At which biaxial strain in the (0001) plane does CaZnCdSb2 (P3m1) reach a mean nearest-neighbour distance of 2.921 Å, within 0.004 Å? This is determined by calculations with PBE in VASP. No runs are provided outside the set -2, -1, 0, +1 and +2 %.

Run 1: 0 %, result 2.905 Å. The current value is too low. Since stretching a crystal usually moves its atoms apart, the next setting is +1 %, which gives 2.923 Å.

This is within the tolerance, and the search ends. Interpolation between runs places exactly 2.921 Å at about +0.89 %.